We look among 8 crystals that contain hafnium for one with a maximum zone-centre phonon frequency without LO shift of 704.2 cm⁻¹, within 10.0 cm⁻¹. The maximum zone-centre phonon frequency without LO shift is calculated for one candidate at a time, with r2SCAN in the unnamed code.

The mean atomic mass is known for every candidate. It is listed below.

| candidate | mean atomic mass (u) |
|---|---|
| HfVMoC2 (R3m) | 69.88 |
| Hf2SnC (P6_3/mmc) | 121.93 |
| HfTaNb2C4 (P4/mmm) | 74.16 |
| HfTi3C4 (P4/mmm) | 46.27 |
| HfMoSi (P3m1) | 100.84 |
| Zr2HfN3 (I4/mmm) | 67.16 |
| Hf3TiO8 (Immm) | 59.28 |
| Hf3Sn (Fm-3m) | 163.55 |

Earlier results for crystals that contain hafnium show that a higher mean atomic mass mostly goes with a lower maximum zone-centre phonon frequency without LO shift. This guides the choice. First, Hf2SnC: the maximum zone-centre phonon frequency without LO shift is 582.2 cm⁻¹. Below the target, the search moves to a lower mean atomic mass and takes HfMoSi (100.84 u). This gives 428.9 cm⁻¹. The value for HfMoSi moved away from the target. Thus mean atomic mass is not the only factor. We go on. Since the value is too low, we try HfTi3C4. Its mean atomic mass of 46.27 u is lower. The result is 704.7 cm⁻¹. It meets the target within the tolerance. The search ends after three runs.